This section looks for a maximum zone-centre phonon frequency without LO shift of 211.8 cm⁻¹, to within 20.0 cm⁻¹, among 9 crystals of two elements. The maximum zone-centre phonon frequency without LO shift of each candidate is computed separately with PBE in VASP 6.6.1. Earlier calculations give the mean nearest-neighbour distance for every candidate, as shown in the following table.

```
candidate           mean nearest-neighbour distance (Å)
AlCo (CsCl type)                                  2.470
MgF2 (Pbcn)                                       1.990
HgTe (wurtzite)                                   2.881
RuW2 (P-3m1)                                      2.696
CsBr (CsCl type)                                  3.804
HfAg3 (Cu3Au type)                                2.997
OsSb2 (Pnnm)                                      2.653
MgAg3 (Cmmm)                                      2.896
CdC6 (P6/mmm)                                     1.829
```

The choice is guided by earlier results for crystals of two elements, in which a larger mean nearest-neighbour distance mostly coincides with a lower maximum zone-centre phonon frequency without LO shift.

The search begins with RuW2. Its maximum zone-centre phonon frequency without LO shift is 176.1 cm⁻¹.

This is too low, so a crystal with a smaller mean nearest-neighbour distance is next: OsSb2, with a mean nearest-neighbour distance of 2.653 Å. It gives 224.6 cm⁻¹.

This crystal satisfies the tolerance and is the one looked for, and the search concludes after two runs.